## Matching a wanted maximum zone-centre phonon frequency without LO shift among crystals of three elements

Among 13 crystals of three elements, I looked for a maximum zone-centre phonon frequency without LO shift of 221 cm⁻¹ to within 20 cm⁻¹, calculating one candidate at a time with PBE in the unnamed plane-wave code. Earlier calculations already give the volume per atom of each candidate, and I have collected them in the table below.

```
candidate	structure	volume per atom (Å³)
LiAgO	I4/mmm	13.685
PtRhPb4	I422	23.704
In2WO6	P4_2/mnm	12.749
AlCuO2	P3m1	11.456
Li2PdO2	Immm	10.630
ZrHfSi2	P2_1/m	17.457
AlBP2	R3m	16.192
Ni2WSb	Heusler	14.539
In2PN	P-4m2	20.832
Ta3SiGe4	P-43m	24.644
Rb2NiTe2	Immm	34.901
Zr3Ta2C5	R-3m	12.229
TaAgS3	R3c	20.666
```

For crystals of three elements, earlier results show a clear tendency: a larger volume per atom mostly comes with a lower maximum zone-centre phonon frequency without LO shift. I let this guide the choice.

I began with LiAgO and got 582 cm⁻¹. Since the value is too high, I chose Ta3SiGe4, with a volume per atom of 24.644 Å³, which is larger. The result is 289 cm⁻¹. The value is too high, so the next candidate has a larger volume per atom: Rb2NiTe2, at 34.901 Å³, giving 228 cm⁻¹. This crystal fits the target of 221 cm⁻¹, and I stopped there after three runs.